The question addressed here was at which biaxial strain in the (001) plane the density of ZnCd4Te5 (Imm2) would equal 5.717 g/cm³ to within 0.010 g/cm³. It was answered with PBE calculations in the unnamed plane-wave code. The grid of settings comprised -4.5, -3, -1.5 and 0 % only.

The search began at -3 %, where the value was 5.642 g/cm³.

The result was too low. It is known that stretching a crystal usually lowers its density. The search therefore moved to -4.5 %, and this run gave 5.722 g/cm³.

This lay close enough to the target of 5.717 g/cm³, and the search stopped after two runs.